The task is to find the biaxial strain in the (010) plane at which Ta3Mn3Sb2 (Pmm2) has an in-plane stress of -4.5 GPa, to within 0.8 GPa. Calculations with PBE, performed in the unnamed plane-wave code, provide the answer. Runs are available at -2.4, -1.2, +1.2 and +2.4 % and at no other settings.

The first run, at +2.4 %, gives 6.7 GPa.
Because the current value is too high and more stretching needs more tensile stress, the setting is moved accordingly. The run at +1.2 % gives 3.6 GPa.
According to a straight line through the last two points, the target lies at roughly -1.9 %. At -2.4 %, the nearest available setting, the value is -8.8 GPa.
From the last two runs, a linear estimate gives about -1.2 %. The next run is made at -1.2 %, the setting closest to it, with the result -4.2 GPa.
This result lies within the tolerance of the target, and the search ends here.